Notes on biaxial strain in the (001) plane and the target minimum direct gap of Rb2S (antifluorite)

Goal for Rb2S (antifluorite): find the biaxial strain in the (001) plane that gives a minimum direct gap of 2.361 eV, to within 0.008 eV. Runs are done in Quantum ESPRESSO 7.5 at the PBE level. We can set up runs at -3, -2, -1 and 0 % and at no other setting.

Starting at 0 %, the calculation gives 2.344 eV. With the first run at the end of the range and the result too low, the search can only go one way. -1 % comes next and gives 2.384 eV. Neighbouring settings -1 % and 0 % bracket 2.361 eV, and neither result is within the tolerance. So no setting is found. 0 % comes closest with 2.344 eV. Interpolating linearly gives about -0.4 % for the target.